Here is the question. Which of these 14 crystals of three elements has a minimum direct gap of 1.357 eV, within 0.200 eV? We calculate the minimum direct gap one candidate at a time, with HSE06@PBE in GPAW. Before these calculations, the crystal structures had been relaxed. The method for that was r2SCAN. Each candidate comes with a known mean atomic mass. The table shows these values.

\begin{tabular}{lr}
\hline
candidate & mean atomic mass (u) \\
\hline
HfSi5N8 (Pm) & 30.78 \\
Zr2HfO6 (I4/mmm) & 50.77 \\
Rb3NbO8 (I-42m) & 39.78 \\
SiGe3O8 (R-3) & 31.16 \\
ZnCdSe2 (P-4m2) & 83.93 \\
Ga3InN4 (P3m1) & 47.50 \\
AlGa2N3 (P3m1) & 34.74 \\
AlIn3N4 (Pc) & 53.43 \\
Ga7InAs8 (Pm) & 75.14 \\
BiSbO3 (R-3) & 75.75 \\
YGaN2 (P-4m2) & 46.66 \\
KCdF3 (cubic perovskite) & 41.70 \\
GeSnSe4 (I-4) & 84.54 \\
ZrGeO4 (Cmmm) & 37.98 \\
\hline
\end{tabular}

Earlier results give us a hint for crystals of three elements. Those with a higher mean atomic mass mostly have a smaller minimum direct gap. We let this guide the choice. We start with YGaN2. The result is 2.870 eV. That is too high. So we want a crystal whose mean atomic mass is higher. We take AlIn3N4, with a mean atomic mass of 53.43 u. It gives 1.407 eV. That is close enough to the target. This crystal is the one, and it took two runs to find.